We search 12 crystals of space group I-4m2 for one with a minimum direct gap of 1.808 eV, give or take 0.090 eV, running AM05 in Quantum ESPRESSO 7.5 for one candidate at a time. Before these calculations, another method, PBEsol, relaxes the crystal structures. The table below gives the mean atomic mass, known in advance, for each candidate.

| candidate | mean atomic mass (u) |
|---|---|
| Si2Ge | 42.93 |
| MgZn2Se3 | 65.33 |
| Mg2CdS3 | 42.87 |
| Zn2HgTe3 | 119.02 |
| MgZn2S3 | 41.87 |
| ZrTi2GeO8 | 32.30 |
| Zn2CdS3 | 56.56 |
| Zn2CdTe3 | 104.33 |
| MgZn2O3 | 33.84 |
| Si2Sn | 58.29 |
| Mg3Se2S | 43.82 |
| ZrHfTi2O8 | 41.12 |

Among crystals of space group I-4m2, a higher mean atomic mass mostly goes with a smaller minimum direct gap, according to earlier results. The search uses this to pick candidates.

Starting candidate MgZn2Se3. Result: 1.668 eV. We need a higher value and turn to Si2Sn, with a lower mean atomic mass of 58.29 u. It returns 0.279 eV. Si2Sn breaks the expected trend and moves the value away from the target. We note that the mean atomic mass is not everything and continue. Since the value is too low, we try ZrTi2GeO8, which has a lower mean atomic mass (32.30 u). Result: 1.804 eV. This is the crystal we want, and the search ends.